## Finding the share of Ga replaced by Al that gives Ga2AsP (P2_1/m) the wanted mean nearest-neighbour distance

I want to know at what share of Ga replaced by Al the mean nearest-neighbour distance of Ga2AsP (P2_1/m) comes to 2.3632 Å, within 0.0006 Å, and I determine this from PBEsol calculations run in the unnamed plane-wave code. For this check, calculations are possible at 0, 25, 62.5, 75 and 100 % only, and I cannot add intermediate settings.

At 25 % the result is 2.3561 Å. Too low. A single run gives no direction, so I added a run at 0 % and got 2.3523 Å. A straight line through the last two runs reaches the target at about 72 %. The nearest available setting is 75 %, which gives 2.3630 Å. This value is acceptable, and I stopped the search.